This section determines the thickness of a film with (100) faces that brings the mean nearest-neighbour distance of MnAlGe (P4/nmm) to 2.4768 Å within 0.0004 Å. The calculations use PBEsol in GPAW 26.7.0. Our calculations admit no settings other than 3.8, 5.8, 7.7 and 9.6 Å.

We start the search at 7.7 Å, which gives 2.4775 Å. The value exceeds the target, and one point alone gives no direction. We therefore run at 5.8 Å and find 2.4867 Å. The previous step moves away from the target. We therefore run at 9.6 Å, on the opposite side, and obtain 2.4766 Å. Here the result reaches the target of 2.4768 Å within the tolerance, and the search ends.